This search looks for the strain along [1-100] under uniaxial stress at which the minimum direct gap of InSe (R3m) comes to 1.05 eV, within 0.01 eV, using HSE06+D3 in VASP 6.6.1. The search is limited to the settings -2, -1, 0, +1 and +2 %.

Starting at 0 %, the calculation gives 1.22 eV. The value lies above the target. A single run gives no direction, so we try +2 % next and obtain 1.06 eV. This value falls within the tolerance, and the search concludes.